We determine at what thickness of a film with (110) faces the mean nearest-neighbour distance of ZnBeO2 (I-42d) comes to 1.6963 Å within a tolerance of 0.0020 Å. The calculations are carried out with MACE-MPA-0 in MACE. Within the present set of calculations, the setting can take only the values 4.6, 6.1, 7.6 and 9.1 Å, and values in between are not accessible.

We begin at 9.1 Å, where the calculation yields 1.7046 Å. The extreme setting used in the first run produced a value that was too high, which leaves only one side of the range open. The run with 6.1 Å follows and gives 1.6796 Å.

With the target between the outcomes at 6.1 Å and 9.1 Å, the search moves to 7.6 Å, a setting between the two, where the result is 1.6954 Å. The target of 1.6963 Å is thus met within the tolerance, which concludes the search.